# Identifying a crystal with the target change in volume per atom among point defects in crystals that contain tin

Among 11 point defects in crystals that contain tin, we look for one with a change in volume per atom of 0.50 % within 0.10 %, calculating candidates one at a time with PBE+D3(BJ) in VASP 6.6.1.

Values of distance to the site's neighbours for all candidates, taken from earlier calculations, are as follows.

```
candidate    crystal structure                                                               defect  mean distance to neighbours (Å)
HfSnS4                    P2/m  Nb-doped, +1.5% biaxial strain in the (100) plane, cell of 24 atoms                            2.487
Sn3Se4S2                  P3m1                                           Br-doped, cell of 36 atoms                            2.892
TiSn2Se6                 P-3m1                                                              4.17% P                            2.438
MoSnS4                    Pmmn                                           Br-doped, cell of 24 atoms                            2.783
PtSnSe2S2                 P3m1                                            V-doped, cell of 24 atoms                            2.465
HfSnTeSe3                 P3m1                                                              3.7% Cl                            2.820
Ti2Sn3Se5S5               P3m1                                                             16.7% Sb                            2.733
TiSnSeS3                  P3m1                                           Nb-doped, cell of 24 atoms                            2.475
ZrHf2SnS8                 P2/m                                           Bi-doped, cell of 24 atoms                            2.695
SnS2                    P6_3mc                                                             6.25% As                            2.738
Sn2SeS3                   C2/m                                                             16.7% As                            2.754
```

Earlier results for point defects in crystals that contain tin show that those with a larger distance to the site's neighbours mostly have a larger change in volume per atom, which guides the choice.

The first candidate, Sn2SeS3 with 16.7% As, gives 0.93 %. Since the result is too high, we turn to a smaller distance to the site's neighbours and take Ti2Sn3Se5S5 with 16.7% Sb (2.733 Å). It gives -0.05 %. Being too low, the result calls for a larger distance to the site's neighbours. SnS2 with 6.25% As, with 2.738 Å, gives 0.49 %. The search therefore ends here, with this crystal as the one sought.